The goal is a mean nearest-neighbour distance of 3.0691 Å for CsPbBr3 (cubic perovskite), within 0.0050 Å. We look for the share of Br replaced by Cl that gives it. The runs use PBE+D3(BJ) in CP2K. There are runs at 0, 33.3, 50, 83.3 and 100 %. Those are the only settings we can use.

Start with 0 %. The value comes out at 3.2117 Å. With the extreme setting yielding an excessive value in the first run, the remaining candidates all lie on a single side. The subsequent calculation at 33.3 % returns 3.1381 Å. The last two runs define a straight line. That line reaches the target around 65 %. So we go to 50 %, which gives 3.1161 Å. Use the last two points for a linear estimate. That gives about 86 %. The available setting nearest to it is 83.3 %, with 3.0811 Å. A linear estimate from the last two points puts the target near 95 %. We run at 100 %, the closest available setting. That gives 3.0681 Å. This meets the target 3.0691 Å within the tolerance. No more runs are needed.